# Which share of As replaced by Sb yields the wanted mean nearest-neighbour distance in Ga4As3P (P-43m)

The goal is the share of As replaced by Sb at which Ga4As3P (P-43m) has a mean nearest-neighbour distance of 2.4288 Å, to within 0.0080 Å. Each run uses r2SCAN in VASP. The choice of setting is limited to 0, 33.3, 66.7 and 100 %.

A first calculation at 100 % gives 2.5116 Å. The result is too high, and the first run sat at the edge of the range. So only one direction is left. Running 33.3 % gives 2.4463 Å. The linear estimate from the last two runs is about 15 %. We take 0 %, the nearest available, and obtain 2.4085 Å. Between 0 % and 33.3 % there is no further setting to try. Their results enclose 2.4288 Å but lie outside the tolerance. 33.3 % comes closest, with 2.4463 Å. Interpolating gives roughly 18 %.